The target is a mean nearest-neighbour distance of 2.3846 Å for NiCu (R-3m), within 0.0040 Å. The setting to vary is biaxial strain in the (0001) plane. Each run uses PBEsol in VASP 6.6.1. The settings at which a calculation may be performed are restricted to -3.6, -2.4, -1.2 and 0 %.

The first run is at 0 %. It gives 2.4735 Å. So far the result was too high. It is known that stretching a crystal usually moves its atoms apart. That pointed to -1.2 % as the next setting. The run gave 2.4438 Å. A linear estimate from the last two runs points to about -3.6 %. The run at -3.6 % is the nearest possible. Its value is 2.3845 Å. This is within the tolerance. The search ends here.